I searched 10 crystals that contain germanium for a band gap of 0.55 eV, allowing 0.10 eV. The calculations were made with r2SCAN+rVV10 in VASP, one candidate after another. Before these calculations, the structures were relaxed with r2SCAN+D3(BJ).

The mean atomic mass is already known for every candidate and is listed below:

```json
[
  {"candidate": "CrGeTe3", "structure": "R-3", "mean atomic mass (u)": 101.5},
  {"candidate": "Sc2GeTe4", "structure": "R-3m", "mean atomic mass (u)": 96.1},
  {"candidate": "Zn2SiGeSe6", "structure": "R3", "mean atomic mass (u)": 70.5},
  {"candidate": "In2Ge4O11", "structure": "P-1", "mean atomic mass (u)": 40.9},
  {"candidate": "NbGe2Sb", "structure": "P3m1", "mean atomic mass (u)": 90.0},
  {"candidate": "Ga2GeTe4", "structure": "R-3m", "mean atomic mass (u)": 103.2},
  {"candidate": "Ga2Ge4O11", "structure": "P-1", "mean atomic mass (u)": 35.6},
  {"candidate": "GeF4", "structure": "C2/c", "mean atomic mass (u)": 29.7},
  {"candidate": "CuGeO3", "structure": "Pmma", "mean atomic mass (u)": 36.8},
  {"candidate": "SiGeAs2Cl2", "structure": "Pmm2", "mean atomic mass (u)": 53.6}
]
```

The search was guided by a trend seen in earlier results for crystals that contain germanium, namely that a higher mean atomic mass mostly comes with a smaller band gap.

For Ga2GeTe4, the first candidate, the result was 0.00 eV. That is too low, so I took a crystal with a lower mean atomic mass next: Sc2GeTe4, with a mean atomic mass of 96.1 u. It gave 0.00 eV. This value is too low. A lower mean atomic mass was called for, so I chose NbGe2Sb, at 90.0 u, which gave 0.00 eV. The result being too low, the next candidate was Zn2SiGeSe6, which has a lower mean atomic mass (70.5 u). It gave 0.57 eV. This crystal is therefore the one sought, found after four runs.